Goal: a mean nearest-neighbour distance of 1.8484 Å for LiBC (P6_3/mmc), within 0.0003 Å, by choosing the strain along [1-100] under uniaxial stress. Method: PBE, run in VASP. Only the settings -0.5, 0, +0.5 and +1 % are open to us.

First run: at +0.5 %, the result is 1.8476 Å.

At this point the value is too low. A known fact helps here: stretching a crystal usually moves its atoms apart. It points the search toward +1 %. The value for +1 % is 1.8483 Å.

This meets the target within the tolerance. The search took two runs.